Crystals that contain zinc screened by minimum direct gap

The question was which of 10 crystals that contain zinc had a minimum direct gap of 1.32 eV, within 0.09 eV. It was answered by PBE+D2 calculations in Quantum ESPRESSO 7.5, one candidate after another. Before these calculations, all structures were relaxed with PBE.

The mean atomic mass of every candidate was already known and is listed below.

```
candidate    structure  mean atomic mass (u)
Mg4ZnO5         I4/mmm                    24
ZnSiAs2          I-42d                    61
Zn3AlInO6          R3m                    39
ZnTe            P6_3mc                    96
Zn2TeSe            R3m                    84
Mg3Zn2O5          Immm                    28
Zn2As3I           C2/c                    80
Mg2Zn5O7           R3m                    35
Zn2CdO3             Cm                    49
Mg2Zn5CdSe8        R3m                    70
```

For crystals that contain zinc, earlier results indicated that the minimum direct gap is mostly smaller where the mean atomic mass is higher. This was used to pick candidates.

ZnSiAs2 was taken as the first candidate. Its minimum direct gap was 0.87 eV.

Being too low, this pointed to a crystal with a lower mean atomic mass. The choice was Zn2CdO3, with 49 u, and it gave 0.22 eV.

The result for Zn2CdO3 moved away from the target, against the rule of thumb, so the mean atomic mass was not all that mattered. The search continued. To raise the value, a lower mean atomic mass was needed. Mg4ZnO5, with a mean atomic mass of 24 u, came next and gave 3.44 eV.

From the last two results, a straight line pointed to a mean atomic mass of about 40 u. The remaining crystal closest to this was Zn3AlInO6, with 39 u. Its result was 1.31 eV.

This crystal met the target of 1.32 eV and was therefore the one sought.